# Searching crystals that contain aluminium for a target Young's modulus

Target: a Young's modulus of 129.68 GPa, tolerance 8.00 GPa, among 10 crystals that contain aluminium. The calculations use SevenNet-0 in SevenNet and treat one candidate at a time. Earlier calculations supply the formation energies listed here for all candidates.

```
candidate     structure  formation energy (eV/atom)
GaAlSb2             R3m                       -0.17
Al4InN5             R3m                       -1.06
LuTa2AlO8          Immm                       -3.08
TiAlCu     half-Heusler                       -0.19
Y4AlN5           I4/mmm                       -1.48
MnAlInCu           P4mm                       -0.07
Al4SbAs2P          P3m1                       -0.42
VMnAlB2            Amm2                       -0.61
AlAuSe2        P6_3/mmc                       -0.56
LaTiAl2O6        P4/mmm                       -2.83
```

Earlier results for crystals that contain aluminium show a trend: as the formation energy grows, the Young's modulus mostly falls. This trend steers the choice of the next candidate.

1. We start with AlAuSe2. Its Young's modulus comes out as 48.88 GPa.
2. The result falls short of the target. We move to a lower formation energy and pick Y4AlN5 (-1.48 eV/atom), which gives 237.31 GPa.
3. From a straight line through the last two points, the target falls at a formation energy of about -0.95 eV/atom. We take Al4InN5 (-1.06 eV/atom), the nearest one left, and get 226.10 GPa.
4. The value is too high. Next comes VMnAlB2, with a higher formation energy of -0.61 eV/atom, and it gives 159.98 GPa.

No candidate is left to try in the range that matters. The rule guiding the search, together with the results so far, puts the formation energy of the wanted crystal between -0.61 eV/atom and -0.56 eV/atom. The closest value so far is 159.98 GPa, for VMnAlB2. The search ends here.